Locating the share of Sn replaced by Ti at which SnO2 (rutile) reaches a target density

SnO2 (rutile): the share of Sn replaced by Ti is sought at which the density equals 6.80 g/cm³ within 0.10 g/cm³. Runs use HSE12s in the unnamed code. Runs are available only at 0, 25, 50, 75 and 100 %.

Run 1 at 25 % yields 6.46 g/cm³.

Too low. With one run the direction is unknown, so a second run is made at 75 %: 5.11 g/cm³.

Wrong direction. The next run, at 0 %, gives 7.07 g/cm³.

The search ends without a match. Settings 0 % and 25 % are adjacent and bracket the target of 6.80 g/cm³. Neither result is within tolerance. Closest: 0 %, with 7.07 g/cm³. A straight line between them gives about 11 %.

Runs, in order of execution:

| share replaced (%) | density (g/cm³) |
|---|---|
| 25 | 6.46 |
| 75 | 5.11 |
| 0 | 7.07 |